### Finding the biaxial strain in the (001) plane at which Cu (fcc) attains a target c-axis product of resistivity and mean free path

I searched for the biaxial strain in the (001) plane at which the calculated c-axis product of resistivity and mean free path of Cu (fcc) equals 6.50 ×10⁻¹⁶ Ω m² within 0.01 ×10⁻¹⁶ Ω m². All runs used r2SCAN in the unnamed code. I could run the calculations only at the following settings: -1.6, -0.8, +0.8 and +1.6 %.

A first run at +1.6 % resulted in 6.69 ×10⁻¹⁶ Ω m².

At the extreme setting used first, the result came out too high. This left settings on one side only, and the following run, at +0.8 %, gave 6.63 ×10⁻¹⁶ Ω m².

From a straight line through the previous two runs, I estimated about −0.93 %. The nearest setting available was −0.8 %, where the value came out as 6.50 ×10⁻¹⁶ Ω m².

This is within the tolerance, so the search ended there after three runs.